At what pressure is the density of TaPb2BiO6 (P4/mmm) equal to 9.871 g/cm³, within 0.040 g/cm³? PBE calculations in VASP give the answer. The search is limited to 0, 3, 6 and 12 GPa, as runs at other settings are not possible.

A run at 0 GPa yields 9.540 g/cm³.

The value so far is too low. Since pressure raises the density, the next setting is 3 GPa. It gives 9.786 g/cm³.

The direction holds, so the next run continues to 12 GPa. It gives 10.399 g/cm³.

The results at 3 GPa and 12 GPa bracket the target. At 6 GPa, between the two, the result is 10.008 g/cm³.

Neither neighbour is within the tolerance: 3 GPa and 6 GPa bracket 9.871 g/cm³ but both miss. Closest: 3 GPa, at 9.786 g/cm³. A straight line between the two gives roughly 4.1 GPa.